At what pressure would the elastic constant C13 of Hf (hcp) reach 74.07 GPa, within 0.80 GPa? Calculations with PBEsol in VASP 6.6.1 were used to find out. Only a fixed set of settings was available for the simulations: 0, 1.5, 3, 4.5 and 6 GPa.

The search began at 1.5 GPa, which gave 78.23 GPa.
The value was above the target, but one run gave no direction, so the next was made at 4.5 GPa, giving 86.02 GPa.
A linear estimate from the last two runs put the target near −0.1 GPa, so the run was made at 0 GPa, the closest setting available. It gave 74.27 GPa.
That settled it. The result lay within the tolerance, and three runs had been enough.